At which strain along [100] under uniaxial stress does the transverse strain of LaCoO3 (Imma) come to -0.42 %, within 0.04 %? I answered this with calculations using PBE in Quantum ESPRESSO 7.5. Only -1, -0.5, +0.5 and +1 % can be used as settings.

Starting at -0.5 %, I obtain 0.23 %. At this point the result was too high. It is known that a crystal that is stretched in one direction usually shrinks across it, so the next run used +0.5 % and gave -0.19 %.

A linear estimate from the last two points gives about +1.05 %, so I chose the nearest available setting, +1 %. This yields -0.43 %. This is within the tolerance of the target, so I stopped the search here.